## Dependence of the mean nearest-neighbour distance of GaTe (single layer) on biaxial strain in its plane

The search described here concerns the biaxial strain in its plane at which the mean nearest-neighbour distance of GaTe (single layer) attains 2.577 Å, allowing a deviation of 0.002 Å. It relies on calculations with PBE, run in CP2K 2026.2. Calculations can be performed only at the following settings: -2.4, -1.2, 0, +1.2 and +2.4 %.

The first run, at 0 %, gives 2.592 Å. It is known that stretching a crystal usually moves its atoms apart. As the value at this stage is too high, the search proceeds to −2.4 %, which gives 2.576 Å. The value falls within the accepted tolerance, which brings the search to an end after two runs.